The aim was to find the biaxial strain in the (10-10) plane that brings the mean nearest-neighbour distance of TaCuN2 (R-3m) to 1.905 Å, within a tolerance of 0.003 Å, on the basis of PBE calculations carried out in CP2K. Runs can be carried out only at -1.6, -0.8, 0, +0.8 and +1.6 %, with no intermediate settings.

Starting at 0 %, we obtain 1.932 Å. So far the value is too high. It is known that stretching a crystal usually moves its atoms apart, and the search therefore continues with −0.8 %, for which we obtain 1.918 Å. According to a linear estimate from the last two runs, the target is reached at about −1.54 %. At −1.6 %, the closest available setting, we find 1.904 Å. With this result inside the tolerance, the search stops, having taken three runs in total.